We look for a crystal among 12 crystals that contain bismuth with a formation energy of -0.3915 eV/atom, to within 0.0800 eV/atom. Each candidate is calculated separately, using PBE in Quantum ESPRESSO 7.5.

For each candidate, the mean nearest-neighbour distance is already available from earlier calculations. The values are as follows.

| candidate | mean nearest-neighbour distance (Å) |
|---|---|
| BaLaBi (I4/mmm) | 3.56 |
| AuBi2 (P6/mmm) | 3.16 |
| Cr2AgBiO8 (I-4) | 1.81 |
| LiScBi2O7 (C2) | 2.03 |
| Na2BiSbO4 (P1) | 2.14 |
| Ga4BiAs3 (P-4m2) | 2.54 |
| Al2BiAs (P-4m2) | 2.59 |
| K3Bi (Fm-3m) | 3.75 |
| Ba6Na2BiSbO12 (R-3) | 2.29 |
| VBiO3 (P4mm) | 2.03 |
| Y4NbBi2SbO14 (C2/m) | 2.13 |
| RbRu2BiO6 (P4/mmm) | 2.12 |

Earlier results for crystals that contain bismuth show that those with a larger mean nearest-neighbour distance mostly have a higher formation energy. This guides which candidate to try next.

Our first calculation, for Y4NbBi2SbO14, gives a formation energy of -2.5498 eV/atom. That is too low, so the next candidate has a larger mean nearest-neighbour distance: K3Bi, with 3.75 Å. It gives -0.3583 eV/atom. This crystal therefore meets the target of -0.3915 eV/atom, and the search is complete after two runs.